Which of these 8 crystals with the wurtzite structure reaches a minimum direct gap of 0.552 eV, to within 0.100 eV? Candidates were calculated one by one, revPBE in GPAW 26.7.0. The structures had been relaxed with PBE beforehand. Known beforehand for each candidate is its mean atomic mass:

\begin{tabular}{lr}
\hline
candidate & mean atomic mass (u) \\
\hline
SiC & 20 \\
GeC & 42 \\
CdS & 72 \\
BeTe & 68 \\
InP & 73 \\
BN & 12 \\
ZnS & 49 \\
GaP & 50 \\
\hline
\end{tabular}

Previous results for crystals with the wurtzite structure say that a higher mean atomic mass mostly means a smaller minimum direct gap, at least within this group. The search relies on that. The first run, for GeC, gives 2.839 eV. Since the value is too high, a higher mean atomic mass is needed. BeTe, with 68 u, gives 2.910 eV. The rule of thumb fails for BeTe: its result is further from the target, so mean atomic mass is not all that counts. Since the value is too high, a higher mean atomic mass is needed. InP, with 73 u, gives 0.611 eV. This crystal meets the target within the tolerance. Total: three runs.